The aim was to find which of 13 crystals that contain carbon has a mean nearest-neighbour distance of 1.93 Å to within 0.02 Å. Candidates were calculated one after another with UPET at the PET-MAD-S 1.6 level.

For each candidate, the mean atomic mass is already known and is given in the table below.

```
candidate          mean atomic mass (u)
Nb2Si3C5 (Imm2)                    33.0
Zr3HfCN3 (R3m)                     63.3
Ba2Ag2CS (P-6m2)                   89.1
In2CS (R3m)                        68.4
HfMoC2 (P4/mmm)                    74.6
Si2SnPbC2 (P3m1)                   67.7
Hf2V2CN3 (C2/m)                    64.1
Ti3WCN (Imm2)                      58.9
GeSn14C (F-43m)                   109.2
Zr4HgGeC2 (P-6m2)                  82.8
W4MoAs4C (P3m1)                   114.3
Na6CS (Pmmm)                       22.8
SnC (wurtzite)                     65.4
```

Among crystals that contain carbon, a higher mean atomic mass has been found in earlier results to go mostly with a larger mean nearest-neighbour distance, and the selection was guided accordingly. The calculation for HfMoC2, chosen as the first candidate, yielded 2.23 Å. The result lay above the target. Accordingly, a candidate with a lower mean atomic mass was selected, namely Nb2Si3C5 (33.0 u), which gave 1.94 Å. With this value, the crystal sought was found, and no further candidates were examined.